I looked for the pressure at which the lattice parameter c of In2Ge2O7 (C2/m) reaches 4.935 Å, within 0.007 Å, by calculating it with revPBE in SIESTA. Only 0, 3, 6 and 12 GPa can be used as settings.

At 0 GPa, the first calculation yields 5.076 Å. I found the value to be too high. As pressure usually shortens the lattice parameters, the next setting to try was 6 GPa, and it gave 4.999 Å. A straight line through the last two runs reaches the target at about 11.0 GPa. The nearest available setting is 12 GPa, which gives 4.939 Å. This falls within the tolerance, which ends the search after three runs.

Below, each run mentioned in the text appears in the order in which I performed it.

| pressure (GPa) | c (Å) |
|---|---|
| 0 | 5.076 |
| 6 | 4.999 |
| 12 | 4.939 |